Among 12 crystals of four elements, we look for one whose band gap comes to 1.2 eV, allowing 0.2 eV. The band gap is obtained with r2SCAN+rVV10 in VASP 6.6.1, candidate by candidate.

The table below lists the mean atomic mass of each candidate, which is already known.

| candidate | structure | mean atomic mass (u) |
|---|---|---|
| KMgBO3 | P6_3/mmc | 20 |
| Rb2Al2Sb2O7 | P-3m1 | 45 |
| Mo4Te5Se2S | Cm | 101 |
| InGeSbTe4 | R3m | 117 |
| GaIn3Se2S2 | P3m1 | 80 |
| BaCaTi2O6 | Amm2 | 37 |
| BaLi2Ta2O7 | I4/mmm | 52 |
| HfSn3SeS7 | Pm | 70 |
| TaWSeS3 | C2/m | 90 |
| YSc2InN4 | I4/mmm | 44 |
| AlB2SbN2 | Cm | 33 |
| Si4Ge2PbC3 | Imm2 | 50 |

Within crystals of four elements, earlier results show the band gap mostly falling as the mean atomic mass rises, so that a higher mean atomic mass points to a smaller band gap. This guides the selection.

Calculated first, BaLi2Ta2O7 has a band gap of 2.7 eV.

This is too high, so a crystal with a higher mean atomic mass comes next: GaIn3Se2S2, with 80 u. It gives 1.1 eV.

Here the target of 1.2 eV is met, and the crystal in question has been found after two runs.